This search looks for the biaxial strain in the (11-20) plane that gives LiAlO2 (R-3m) a mean nearest-neighbour distance of 1.9335 Å. The tolerance is 0.0007 Å. Each run uses LDA in VASP 6.6.1. Only -0.5, 0, +0.5 and +1 % can be used. Other settings are not available for runs.

The first run is at 0 %. It gives 1.9422 Å. The value so far is too high. It is known that stretching a crystal usually moves its atoms apart. The next setting is therefore -0.5 %. It gives 1.9335 Å. This is within the tolerance. The search ends.